This section determines the biaxial strain in the (001) plane at which TiZnO3 (Pna2_1) attains a volume per atom of 10.51 Å³, within 0.03 Å³, using PET-OMat-S+D3(BJ) calculations carried out in UPET. Calculations are available at -1.5, 0, +1.5 and +3 % and at no other settings.

We begin at 0 %, where the calculation yields 10.13 Å³. The value so far is too low. Since stretching a crystal usually gives it more volume, the next setting is +1.5 %, which gives 10.30 Å³. A linear estimate from the last two results puts the target near +3.4 %. The closest setting that can be used is +3 %, where the result is 10.50 Å³. That is close enough to the target of 10.51 Å³, so no further run is needed.